I am looking for the biaxial strain in the (111) plane at which the minimum direct gap of Li2Se (antifluorite) comes to 4.86 eV (within 0.01 eV), using G0W0@PBE in ABINIT. For the structures I used geometries previously relaxed with PBEsol. I have set up calculations at -2, -1, 0, +1 and +2 % only. Settings between these values are not possible.

I started at +1 %, which gives 4.98 eV. This is too high. One run does not tell me which direction to go, so I made a second run at +2 %, which gives 4.86 eV. With that, the target of 4.86 eV is met within the tolerance, after two runs in total.